At which biaxial strain in the (110) plane does the maximum zone-centre phonon frequency without LO shift of SrF2 (fluorite) reach 269.3 cm⁻¹, within 0.5 cm⁻¹? We answer this with PET-OMat-S calculations in UPET. Runs are possible only at -2, -1, 0, +1 and +2 %.

The search begins at 0 %, which gives 270.7 cm⁻¹. The result exceeds the target. With one point the direction is unknown, so we try -1 %, which gives 280.6 cm⁻¹. We reverse direction and run at +2 %. The result is 268.1 cm⁻¹. Next is +1 %, which lies between 0 % and +2 %, where the target is bracketed. It gives 269.4 cm⁻¹. This value is within the tolerance of the target. The search took four runs in total.